Search over pressure for a target density of B3AsPN (Cm)

Calculations with MACE-MPA-0 in MACE were used to find at which pressure the density of B3AsPN (Cm) came to 4.073 g/cm³, within 0.010 g/cm³. The calculations could be set up only at the following settings: 0, 2.5, 5 and 10 GPa.

The first calculation was done at 0 GPa and gave 3.968 g/cm³.

The value so far was too low. Since pressure raises the density, the next run used 5 GPa, which gave 4.067 g/cm³.

That value was close enough to 4.073 g/cm³, and the search stopped there, having taken two runs.